# Searching iodine-doped crystals for a wanted substitution energy

Which of these 15 iodine-doped crystals has a substitution energy of −0.61 eV, within 0.07 eV? I answered this with rVV10 calculations in the unnamed code, one candidate after another. Below is the change in volume per atom of each candidate, taken from earlier calculations.

```json
[
  {"candidate": "Ge4TeSeS2", "crystal structure": "Pm", "defect": "I-doped, cell of 32 atoms", "change in volume (%)": -0.06},
  {"candidate": "Bi2Te2S", "crystal structure": "R-3m", "defect": "I-doped, cell of 35 atoms", "change in volume (%)": 1.10},
  {"candidate": "GeS2", "crystal structure": "P4_2/nmc", "defect": "I-doped, cell of 24 atoms", "change in volume (%)": 5.59},
  {"candidate": "Hf2TeSeS2", "crystal structure": "P3m1", "defect": "I-doped, cell of 24 atoms", "change in volume (%)": -0.21},
  {"candidate": "VWTe2Se2", "crystal structure": "P-6m2", "defect": "I-doped, cell of 24 atoms", "change in volume (%)": 0.04},
  {"candidate": "HfTe2", "crystal structure": "CdI2 type", "defect": "I-doped, cell of 27 atoms", "change in volume (%)": 0.56},
  {"candidate": "Hf4TaTe4S6", "crystal structure": "P-3m1", "defect": "I-doped, cell of 60 atoms", "change in volume (%)": 0.07},
  {"candidate": "GeS", "crystal structure": "Pnma", "defect": "I-doped, cell of 32 atoms", "change in volume (%)": 2.59},
  {"candidate": "TaSe2", "crystal structure": "P6_3/mmc", "defect": "I-doped, cell of 24 atoms", "change in volume (%)": 1.86},
  {"candidate": "TaS2", "crystal structure": "P6_3/mmc", "defect": "I-doped, cell of 24 atoms", "change in volume (%)": 3.87},
  {"candidate": "Hf2PtS6", "crystal structure": "P-3m1", "defect": "I-doped, cell of 36 atoms", "change in volume (%)": 2.15},
  {"candidate": "SiTe2", "crystal structure": "CdI2 type", "defect": "I-doped, cell of 54 atoms", "change in volume (%)": 0.77},
  {"candidate": "ZrHfTe2Se2", "crystal structure": "P2/m", "defect": "I-doped, cell of 24 atoms", "change in volume (%)": 0.38},
  {"candidate": "SnPbTeSe2", "crystal structure": "R3m", "defect": "I-doped, cell of 35 atoms", "change in volume (%)": 0.95},
  {"candidate": "Hf3Te4S2", "crystal structure": "P3m1", "defect": "I-doped, cell of 36 atoms", "change in volume (%)": -0.11}
]
```

I rely on a trend seen in earlier results for iodine-doped crystals: those with a larger change in volume per atom mostly have a higher substitution energy.

My first calculation is for I-doped Hf2PtS6. The result is 0.96 eV. The result is too high. Next is I-doped Hf3Te4S2, whose change in volume per atom is smaller at −0.11 %, and it gives −0.56 eV. This crystal meets the target within the tolerance, and I stopped after two runs.